The question here is which of 10 crystals of four elements has a band gap of 3.37 eV, within 0.10 eV. The band gap is calculated with PBE in FLEUR, for one candidate at a time. Before these calculations were made, the structures had been relaxed with a different method, PBEsol. For guidance we have the mean atomic mass of each candidate, which is known in advance and given in the following table.

| candidate | mean atomic mass (u) |
|---|---|
| RbKAl2F8 (Cmmm) | 27.5 |
| Ta2W3C2N3 (P3m1) | 97.9 |
| Hf2Si2SeS (P4mm) | 87.4 |
| LuGa2BiO6 (P4/mmm) | 61.9 |
| CaMgZnO3 (P3m1) | 29.6 |
| ScGaBi2O6 (R3) | 62.9 |
| CuSbSeO (R3m) | 70.1 |
| ZrHf2TiO8 (P-42m) | 52.0 |
| HfAl2PbO6 (P4/mmm) | 53.6 |
| YAl3NiPd (P6_3/mmc) | 55.8 |

Earlier results for crystals of four elements show that those with a higher mean atomic mass mostly have a smaller band gap. This guides the choice among the candidates.

A first calculation, for LuGa2BiO6, gives 2.09 eV. Being too low, this points towards a lower mean atomic mass. The candidate ZrHf2TiO8, with a mean atomic mass of 52.0 u, gives 3.43 eV. The calculation for ZrHf2TiO8 gives 3.43 eV, which meets the target, so ZrHf2TiO8 is the crystal sought.